# Screening crystals of space group Im-3m for a given effective electron mass

The question is which of 8 crystals of space group Im-3m reaches an effective electron mass of 0.17 mₑ, with a tolerance of 0.03 mₑ. PBEsol calculations in VASP 6.6.1 test one candidate at a time.

From earlier calculations, the band gap of every candidate is already known.

| candidate | band gap (eV) |
|---|---|
| Cs4Sn3PbI12 | 0.38 |
| Cs4CdPb3Br12 | 1.40 |
| La3ScAl4O12 | 2.40 |
| YAl3F12 | 7.12 |
| LaSc3Al4O12 | 1.71 |
| La3Al4BiO12 | 3.78 |
| Cs4IBr3 | 4.10 |
| Cs4I3Cl | 3.93 |

For crystals of space group Im-3m, earlier results show that the effective electron mass is mostly larger when the band gap is larger, so the next candidate is chosen with that in mind. First up is Cs4Sn3PbI12, with a result of 0.08 mₑ. Too low, so the search moves to a larger band gap. LaSc3Al4O12, at 1.71 eV, gives 0.65 mₑ. That lies above the target. Choosing a smaller band gap leads to Cs4CdPb3Br12, at 1.40 eV, which gives 0.28 mₑ. Going by the results so far and the rule that guided the search, the wanted crystal should have a band gap between 0.38 eV and 1.40 eV. None of the untried candidates lies in that range, so the search ends here. The closest result came from Cs4Sn3PbI12, with 0.08 mₑ.